Search over strain along [1-100] under uniaxial stress for CuBi (NiAs type): the density should come to 10.85 g/cm³ within 0.01 g/cm³. Calculations: PBEsol, VASP. The available settings are 0, +1.2, +2.4 and +3.6 %, and no runs can be made at other values.

First run at +2.4 %: 10.80 g/cm³.

So far the result is too low. Because stretching a crystal usually lowers its density, the search moves to +1.2 %. The result there is 10.85 g/cm³. This is within the tolerance, so the search ends.